The task is to find the biaxial strain in the (0001) plane at which GaN (wurtzite) has a strain normal to the plane of 0.53 %, to within 0.10 %. The calculations use PBEsol in the unnamed code. Keep in mind that runs exist only for -2, -1, +1 and +2 %, so the answer must be one of these settings.

At +2 %, the starting point, the result is -0.96 %. Because a crystal that is stretched in a plane usually gets thinner across it, a result that is too low tells us which side to search on. The next run uses +1 % and gives -0.48 %. From the last two runs, a linear estimate places the target at roughly -1.1 %. The next run is at -1 %, the closest available setting, and yields 0.49 %. This is close enough to 0.53 % to stop, after three runs in total.